This section looks for a minimum direct gap of 1.3 eV among 8 crystals of space group Amm2, with a tolerance of 0.1 eV. Calculations use PBEsol in the unnamed plane-wave code and are done one by one.

For each candidate, the formation energy from earlier calculations is shown in the table.

```
candidate   formation energy (eV/atom)
Sr2HfTiO6                      −3.3050
Ag5PS4I2                       −0.2225
Zr2TiSn3O9                     −2.4370
SrTi2PbO6                      −2.8169
MgCdH3F                        −0.7120
Mg5ZnO6                        −2.4891
In4AsP3                        −0.1998
Ag5S4NCl2                       0.0220
```

Earlier data on crystals of space group Amm2 show a trend. A higher formation energy mostly comes with a smaller minimum direct gap.

A first calculation on Zr2TiSn3O9 gives 2.3 eV.

This is too high. A crystal with a higher formation energy is next: Ag5PS4I2, with −0.2225 eV/atom. It gives 1.3 eV.

Ag5PS4I2 satisfies the target with 1.3 eV. The search ends after two runs.